Which of 16 crystals that contain titanium has a density of 6.72 g/cm³, within 0.20 g/cm³, was determined by calculating the density of the candidates one by one with PET-OMat-S in UPET 0.3.1. The following table gives the known mean atomic mass for each candidate.

| candidate | mean atomic mass (u) |
|---|---|
| Ti3MoS8 (Cmmm) | 41 |
| ZrHf2TiO8 (P-4m2) | 52 |
| Ti3NbN4 (P4/mmm) | 37 |
| Ti3SnO8 (C222) | 33 |
| Ba2ZrTiO6 (Cmcm) | 51 |
| LaTiAl2O6 (I-42m) | 34 |
| TiPN3 (Amm2) | 24 |
| Ti2VMn4W (R-3m) | 69 |
| TiZnO3 (R-3) | 32 |
| TiSn (NiAs type) | 83 |
| Ca2TiPtO6 (C2/m) | 42 |
| TiBr2 (fluorite) | 69 |
| ZrTi2N3 (C2/c) | 38 |
| TiTa2Mo3 (P4/mmm) | 116 |
| TiCo (CsCl type) | 53 |
| Ti3AlN (Pm-3m) | 37 |

Among crystals that contain titanium, a higher mean atomic mass has been found in earlier results to go mostly with a higher density, and the selection was guided accordingly.

1. A value of 5.99 g/cm³ was obtained for the first candidate, Ba2ZrTiO6.
2. This result is too low, so a crystal with a higher mean atomic mass was chosen next: TiCo, whose mean atomic mass is 53 u. It gave 6.69 g/cm³.

Since this result lies within the tolerance, the search was concluded with this crystal.